Finding the share of Ga replaced by Sc that gives Ga2O3 (R-3) a target density

At what share of Ga replaced by Sc does Ga2O3 (R-3) reach a density of 4.27 g/cm³, to within 0.10 g/cm³? To find out, we run PBEsol calculations in VASP 6.6.1 at several settings. The set of settings that can be run is fixed to 0, 25, 50, 75 and 100 %.

We start at 50 % and get 4.70 g/cm³. That is too high, and one run does not tell us which way to go, so we try 0 % next. It gives 6.10 g/cm³. The last two results, joined by a straight line, point to about 65 %. Running at the nearest available setting, 75 %, gives 4.21 g/cm³. Since the value is within the tolerance, the workflow stops at this point.